Suppose a minimum direct gap of 1.810 eV is required, within 0.100 eV. Which of 8 crystals that contain calcium provides it? We calculate candidates one at a time, using VASP with TM. From earlier calculations we already have the mean nearest-neighbour distance for every candidate:

| candidate | mean nearest-neighbour distance (Å) |
|---|---|
| CaMg3Se4 (Cm) | 2.583 |
| CaSnO3 (R-3) | 2.113 |
| CaO (rock salt) | 2.406 |
| Ca3Sb2 (P-3m1) | 3.165 |
| Ca2ZrTiO6 (P4/mmm) | 2.121 |
| CaTiO3 (R-3) | 1.980 |
| CaSiAs2 (I-42d) | 2.490 |
| CaGeO3 (R-3) | 1.975 |

Among crystals that contain calcium, earlier results show that the minimum direct gap is mostly smaller where the mean nearest-neighbour distance is larger. This rule guides the search.

To start, we take CaO, which gives 3.984 eV. To bring the result down, the search picks a crystal with a larger mean nearest-neighbour distance: CaMg3Se4 (2.583 Å). It gives 2.696 eV. To bring the value down, Ca3Sb2 is calculated (mean nearest-neighbour distance 3.165 Å, larger): 1.056 eV. Taken together, the results so far and the rule that guided the search place the wanted crystal at a mean nearest-neighbour distance between 2.583 Å and 3.165 Å. None of the untried candidates falls in that interval, so the search ends here without a match. The closest result was that of Ca3Sb2, at 1.056 eV.